Search over strain along [0001] under uniaxial stress for a chosen effective hole mass of Ce2HfO6 (P-3m1)

For Ce2HfO6 (P-3m1), the strain along [0001] under uniaxial stress that gives an effective hole mass of 1.94 mₑ, within 0.01 mₑ, is sought with LAK calculations in VASP. Only the settings -3, -2, -1 and 0 % are available for runs.

At 0 %, the result is 1.97 mₑ. The first run used the extreme setting and gave a value that is too high, so only settings on one side remain. The next is -1 %, which gives 1.92 mₑ. Between the neighbouring settings -1 % and 0 % the result passes 1.94 mₑ, yet neither result is within tolerance. Closest: -1 %, with 1.92 mₑ. Interpolating linearly gives about -0.6 %.